Task: among 12 sulfur-doped crystals, find one with a change in volume per atom of 1.360 % (tolerance 0.200 %). Method: PBEsol, in VASP, one candidate per run. Earlier calculations give the following values of distance to the site's neighbours for the candidates.

```
candidate  crystal structure                                                               defect  mean distance to neighbours (Å)
Sr2BBrN2                R-3m                                            S-doped, cell of 24 atoms                             3.08
Sc2AlInN4             I4/mmm                                            S-doped, cell of 32 atoms                             2.41
Mg3VN3                  Cmcm                                            S-doped, cell of 28 atoms                             2.18
Na2HCl                  R-3m  S-doped, −0.8% biaxial strain in the (0001) plane, cell of 28 atoms                             2.76
VC                 rock salt                                            S-doped, cell of 32 atoms                             2.28
KNaMg2As2               Pmm2   S-doped, −1.5% biaxial strain in the (100) plane, cell of 24 atoms                             2.57
RbKIBr                P4/mmm                                            S-doped, cell of 32 atoms                             3.33
TaNbP2                    Cm                                            S-doped, cell of 24 atoms                             2.51
K3Bi                P6_3/mmc                                            S-doped, cell of 24 atoms                             3.80
LiZnSb          half-Heusler                                            S-doped, cell of 24 atoms                             2.62
Zr2AlC              P6_3/mmc                                            S-doped, cell of 32 atoms                             2.42
ZnCdO2                  P3m1                                            S-doped, cell of 36 atoms                             2.36
```

In earlier results for sulfur-doped crystals, the change in volume per atom is mostly smaller where the distance to the site's neighbours is larger. This is used to select among the candidates.

Starting with S-doped LiZnSb, the change in volume per atom comes out as -1.151 %.

Below the target, so the choice moves to a smaller distance to the site's neighbours. S-doped Mg3VN3 (2.18 Å) gives 4.548 %.

Estimate (straight line, last two results): distance to the site's neighbours of 2.43 Å. Remaining candidate closest to it: S-doped Zr2AlC, 2.42 Å. Result: 1.378 %.

The result matches the target 1.360 %, so this is the crystal looked for. The search stops after three runs.